On the share of Se replaced by S needed for a given shear modulus in Se (Pm-3m)

Which share of Se replaced by S gives Se (Pm-3m) a shear modulus of 3.50 GPa, within 1.00 GPa, is determined here by calculations with PET-OMat-S in UPET 0.3.1. Runs could be performed at 0, 25, 75 and 100 % and at no other settings.

The search begins at 25 %, which gives 7.59 GPa. A second run at 100 % is needed, because the value is too high and one run does not reveal which way to move. It gives 23.41 GPa. Drawing a straight line through the last two results puts the target near 6 %, so the next run is at 0 %, the closest setting available. It gives 4.16 GPa. The result falls within the tolerance, which concluded the search.